## Pressure needed to reach a target lattice parameter a for GeSnPb2 (P3m1)

At which pressure does the lattice parameter a of GeSnPb2 (P3m1) reach 4.562 Å, within 0.008 Å? Calculations with PBE in Quantum ESPRESSO 7.5 answer this. Runs are possible only at 0, 1, 2 and 3 GPa.

Starting at 0 GPa yields 4.617 Å. It is known that pressure usually shortens the lattice parameters. With the current value too high, that points to 2 GPa, and the run there gives 4.508 Å.

Drawing a straight line through the last two points puts the target near 1.0 GPa, so 1 GPa comes next and gives 4.561 Å. Target reached: 1 GPa gives 4.561 Å, close enough to 4.562 Å, after three runs in all.

Run log, in chronological order:

```
pressure (GPa),a (Å)
0,4.617
2,4.508
1,4.561
```